The aim is the strain along [100] under uniaxial stress at which HfTiO4 (Pc) has a transverse strain of −0.31 % (tolerance 0.03 %). Runs were done with MACE-MPA-0+D3(BJ) in MACE. Only -1, -0.5, +0.5 and +1 % can be run, and nothing in between.

Starting at −0.5 % gives 0.15 %. The value so far is too high. Since a crystal that is stretched in one direction usually shrinks across it, the next setting to try is +1 %, which gives −0.29 %. That is within the tolerance of the target, so the search stops here after two runs.